**Finding the pressure that gives ZnS (P6_3mc) the wanted change in volume per atom**

At which pressure does the change in volume per atom of ZnS (P6_3mc) reach -2.5 %, within 0.3 %? To answer this, we ran PBEsol calculations in VASP 6.6.1. Keep in mind that results exist only at 2, 4, 6 and 8 GPa.

The search begins at 6 GPa, with a result of -6.3 %. Too low so far. To see which way the value moves, we add a run at 2 GPa, which gives -2.4 %. That result is within the tolerance, which ends the search.